We want the thickness of a film with (100) faces at which SnO2 (P4_2/mnm) has a band gap of 1.548 eV, give or take 0.020 eV, and find it with PBEsol in VASP 6.6.1. The set of possible runs is fixed: 4.8, 7.2, 9.5 and 11.9 Å.

The search begins with a run at 7.2 Å, giving 1.609 eV. The value is too high, but one run alone does not tell us which way to move. A second run at 11.9 Å gives 1.439 eV.

Since the results at 7.2 Å and 11.9 Å bracket the target, we try 9.5 Å, which lies between them, and get 1.561 eV. This meets the target of 1.548 eV within the tolerance, so no further runs are needed.